## Which of the crystals of space group Cc that contain oxygen has the wanted band gap

Calculations with PBE in Quantum ESPRESSO are used to find which of 12 crystals of space group Cc that contain oxygen reaches a band gap of 2.3 eV, within 0.1 eV. We go through the candidates one by one. For every candidate, the volume per atom is already known from earlier calculations. Here they are.

| candidate | volume per atom (Å³) |
|---|---|
| SiGeN2O | 13.17 |
| ReMoO5 | 11.81 |
| HfGeN2O | 17.59 |
| YAlO3 | 15.09 |
| ZrSiN2O | 15.65 |
| TiRuO3 | 10.40 |
| HfWO5 | 12.76 |
| InP3O9 | 13.85 |
| Ti2N2O | 10.64 |
| NbAsO5 | 12.62 |
| AlGaO3 | 13.22 |
| AlInO3 | 15.41 |

Among crystals of space group Cc that contain oxygen, a larger volume per atom has mostly gone with a larger band gap in earlier results. This helps us decide which candidate to try.

We begin with AlGaO3. Its band gap comes out as 3.1 eV. The value is above the target. We therefore choose ReMoO5, which has a smaller volume per atom of 11.81 Å³, and obtain 0.0 eV. Following the straight line through the last two results leads to a volume per atom near 12.86 Å³. The best match left is HfWO5, at 12.76 Å³. Its value is 2.3 eV. We are now within the tolerance, so this is the crystal the search was meant to find.